Using PBEsol in the unnamed code, I searched for the biaxial strain in the (0001) plane at which CeB3C3 (R3m) has a strain normal to the plane of -3.32 %, within 0.30 %. The answer has to come from runs at -3, -1.5, +1.5 and +3 %, as I cannot run at any other setting.

The first run, at -1.5 %, gives 1.52 %.

The current value is too high. From physics, a crystal that is stretched in a plane usually gets thinner across it. The next setting is therefore +3 %, and there the value is -3.26 %.

With this result the search is finished, after two runs in total.